In this part we want to find which of 14 crystals of three elements has a volume per atom of 29.85 Å³, within 0.70 Å³. The volume per atom is calculated for one candidate at a time with PBE in VASP.

The table below lists the mean atomic mass of each candidate, which we already know.

```
candidate  structure  mean atomic mass (u)
Ti3PdSi         P4mm                    56
Cd2SeO          R-3m                    80
MgZn2O3       P6_3mc                    34
AlGa3Sb4       P-43m                    90
SrAlO         P6_3mc                    44
ScSbTe4        P-6m2                   113
ZnBe3Te4      I4/mmm                    75
Nb2PdSe4        C2/m                    87
Be2CdTe3        Imm2                    86
La4HfO        P4/mmm                   125
Zn2Si3N3       P-62m                    32
Nd2Y2Cl        P-6m2                   100
CaZr2N3       P6/mmm                    44
BaSc2C2       P4/mmm                    50
```

Previous results for crystals of three elements suggest that the mean atomic mass and the volume per atom tend to rise together: a higher mean atomic mass mostly means a larger volume per atom. We let this guide our choice.

We started with SrAlO, which gives 17.88 Å³.

The value is below the target, so we picked AlGa3Sb4, which has a higher mean atomic mass (90 u). Its result is 30.08 Å³.

That is close enough, so this is the one.